**Using the shear strain between [010] and [100] to reach a given mean nearest-neighbour distance for ZrHfCo4Si4 (Cmmm)**

For ZrHfCo4Si4 (Cmmm), which shear strain between [010] and [100] gives a mean nearest-neighbour distance of 2.3180 Å, to within 0.0010 Å? Calculations with PBEsol, run in VASP, will tell us. Calculations can only be run at the following settings: 0, +1.8, +3.6 and +5.4 %.

We start at 0 %, which gives 2.3456 Å.

At the extreme setting the value is too high. With no setting further out to try, the search has to continue on the opposite side, and +3.6 % is the next candidate. Its result is 2.3270 Å.

A linear estimate from the last two runs puts the target at about +5.3 %. The nearest setting we can use is +5.4 %, giving 2.3177 Å.

The target of 2.3180 Å is met within the tolerance, and the search ends here.

The table below lists every run described above, in the order in which they were carried out.

```
strain (%)  mean nearest-neighbour distance (Å)
0                                        2.3456
3.6                                      2.3270
5.4                                      2.3177
```